For Ga4TeSe3 (P3m1), we seek the strain along [1-100] under uniaxial stress that brings the band gap to 0.285 eV, allowing a deviation of 0.010 eV. The values come from CP2K 2026.2 calculations with PBE+D4. Before these calculations, all structures were relaxed with PBE+D3(BJ). Calculations are available at -1.5, -0.75, 0, +0.75 and +1.5 % and at no other settings.

A first calculation is made at 0 % and returns 0.408 eV.

The value exceeds the target, but one run alone does not reveal which way the setting should change. A second run at +1.5 % gives 0.285 eV.

With this result inside the tolerance, the search stops here, having taken two runs.